Target band gap of Pt4SeS7 (single layer): search over biaxial strain in its plane

Calculations with GLLB-SC in GPAW were used to determine the biaxial strain in its plane at which the band gap of Pt4SeS7 (single layer) reaches 2.54 eV, within 0.01 eV. The geometries were taken from an earlier relaxation with r2SCAN. No settings other than 0, +0.5, +1 and +2 % were considered in the calculations.

The value obtained in the first run, at 0 %, is 2.62 eV. The extreme setting used first gave too high a value. Consequently, only the settings on one side were left to be tried, and the run with +0.5 % followed, yielding 2.58 eV. A linear estimate through the last two results gives about +1.00 %. The closest available setting, +1 %, is used next and yields 2.54 eV. The target 2.54 eV is thereby reached within the tolerance, and no further runs were made.